**Searching crystals that contain potassium for a target formation energy**

The aim is to find, among 11 crystals that contain potassium, a crystal whose formation energy is −1.3734 eV/atom within 0.0800 eV/atom. We use PBEsol in GPAW and calculate one candidate at a time. Earlier calculations give the volume per atom for every candidate, as listed here.

| candidate | structure | volume per atom (Å³) |
|---|---|---|
| RbKHg7 | P3m1 | 28.3 |
| K2PdBr3Cl | Amm2 | 31.5 |
| CsKAgSbCl6 | P4_2/mmc | 29.2 |
| K4CuP2 | R-3m | 32.3 |
| KLaHf2O6 | I-42m | 13.5 |
| K5AgSe3 | P-62m | 35.5 |
| KLiGe2 | Imm2 | 35.1 |
| K2WCl6 | Fm-3m | 24.9 |
| K2HgBiF6 | Fm-3m | 21.0 |
| KNa3Te2O6 | P-3 | 16.1 |
| KBeSb | P6_3/mmc | 26.9 |

Among crystals that contain potassium, a larger volume per atom has in earlier results mostly gone with a higher formation energy, and we use this to pick the next candidate.

For KLiGe2, the first candidate, the formation energy is 0.1597 eV/atom. This is too high, so we go to a crystal with a smaller volume per atom: K2HgBiF6, whose volume per atom is 21.0 Å³. It gives −2.1303 eV/atom. A straight line through the last two points reaches the target at a volume per atom near 25.7 Å³. The best match left is K2WCl6, with a volume per atom of 24.9 Å³, which gives −1.3886 eV/atom. So this is the crystal that matches the target of −1.3734 eV/atom, and the search ends.